The aim is to find, among 16 elemental crystals, a crystal whose elastic constant C12 is 175.7 GPa to within 10.0 GPa. Candidates were calculated one after another using MEAM in LAMMPS. Values of the mean nearest-neighbour distance from earlier calculations are available for all candidates and are shown in the table.

```
candidate     mean nearest-neighbour distance (Å)
Ti (hcp)                                   2.8956
Co (Fd-3m)                                 2.4336
Ti (fcc)                                   2.9225
Cr (bcc)                                   2.4950
Li (hcp)                                   3.1079
V (bcc)                                    2.5980
Y (hcp)                                    3.5682
Pd (hcp)                                   2.7405
Pt (fcc)                                   2.7700
C (diamond)                                1.5400
Ni (fcc)                                   2.4900
Co (bcc)                                   2.4316
Al (fcc)                                   2.8600
Pt (hcp)                                   2.7597
C (P6_3/mmc)                               1.5202
Mg (hcp)                                   3.1914
```

For elemental crystals, earlier results indicate that the elastic constant C12 is mostly lower where the mean nearest-neighbour distance is larger. The choice of candidates follows this tendency.

The search begins with Ti (hcp), which gives 80.6 GPa.

To raise the result, a candidate with a smaller mean nearest-neighbour distance is needed. Co (bcc), at 2.4316 Å, gives 174.9 GPa.

This crystal meets the target within the tolerance and is the one sought.